## Finding a crystal with a target effective hole mass among crystals of three elements

Which of the 14 crystals of three elements has an effective hole mass within 0.1 mₑ of 2.5 mₑ? I calculated the candidates in turn with PBEsol, using GPAW 26.7.0. The table below gives the band gap of the candidates, taken from earlier calculations.

```
candidate  structure  band gap (eV)
Mg4As2Se       P-6m2            0.6
FeSeS           P2/m            0.4
CaCu2S2        P-3m1            1.1
AlGa5As6        P3m1            0.5
AlGa2As3       I-4m2            0.8
NaAgCl2         P3m1            1.8
SrMgO4        P2_1/c            2.7
ScTaO4         I-4m2            2.7
LuPO4         P6_222            5.4
Al3InP4        P-43m            1.6
Sn2IF3          Cmcm            2.1
MgHgS2           R3m            0.8
CsGaTe2         C2/c            1.4
KGaS2          I-42d            2.5
```

Among crystals of three elements, a larger band gap has generally gone together with a larger effective hole mass in earlier results. The selection here is guided accordingly.

Starting with MgHgS2, the result is 0.3 mₑ. That is too low, so the next candidate should have a larger band gap: SrMgO4, at 2.7 eV. It gave 2.5 mₑ. With this result, the crystal sought has been found, after two runs.